To find the strain along [010] under uniaxial stress that brings the volume per atom of CuPtAsS2 (Cmc2_1) to 17.59 Å³ (within 0.02 Å³), I ran a series of r2SCAN calculations in the unnamed plane-wave code. Runs are only possible at -2.4, -1.2, 0, +1.2 and +2.4 %, so I'll stick to those.

At 0 % the first calculation gives 17.50 Å³. The current value is too low. I went to +2.4 % because stretching a crystal usually gives it more volume, and that run returned 17.67 Å³.

The straight line through the last two results hits the target around +1.3 %. The closest setting is +1.2 %, and that gives 17.58 Å³. That meets the target within the tolerance, after three runs.